The task is to find, among 11 crystals that contain bismuth, one whose formation energy is −2.47 eV/atom, within 0.09 eV/atom. Candidates are calculated one after another with MACE-MPA-0 in MACE.

For each candidate, the mean nearest-neighbour distance from earlier calculations is listed here.

| candidate | structure | mean nearest-neighbour distance (Å) |
|---|---|---|
| GeBi2Te2S2 | R-3m | 2.8679 |
| NaBiSe2 | R3m | 2.7585 |
| Al3BiO6 | Cm | 1.8767 |
| Li6BiSb | Pmmn | 2.8510 |
| TaBiO4 | Cmmm | 2.0583 |
| Al2AuBi2 | C2/c | 2.7375 |
| CsBi2 | cubic Laves | 3.6633 |
| Na2Bi2SeS3 | Imm2 | 2.8411 |
| SrBi2O6 | P-31m | 2.2015 |
| LaBi3 | Cu3Au type | 3.5461 |
| Pd3Rh3Bi5Sb | Cm | 2.7671 |

The choice is guided by earlier results for crystals that contain bismuth, where a larger mean nearest-neighbour distance mostly went along with a higher formation energy.

1. The calculation for SrBi2O6, our first candidate, gives a formation energy of −1.54 eV/atom.
2. That result is too high, so a crystal with a smaller mean nearest-neighbour distance comes next: Al3BiO6, whose mean nearest-neighbour distance is 1.8767 Å. It gives −2.51 eV/atom.

Al3BiO6 meets the target with −2.51 eV/atom, after two runs.